I searched for the strain along [110] under uniaxial stress that gives GePbC2 (P-4m2) a maximum zone-centre phonon frequency without LO shift of 618.13 cm⁻¹, accepting a deviation of 0.10 cm⁻¹. All runs used PET-OMat-S with UPET. Runs are possible at -2, -1, 0, +1 and +2 % and at no other settings.

At 0 %, the calculation gives 617.40 cm⁻¹. This falls short of the target. To find out which direction raises it, a second run at −1 % was made, giving 618.15 cm⁻¹. The result is within the tolerance, which ends the search after two runs.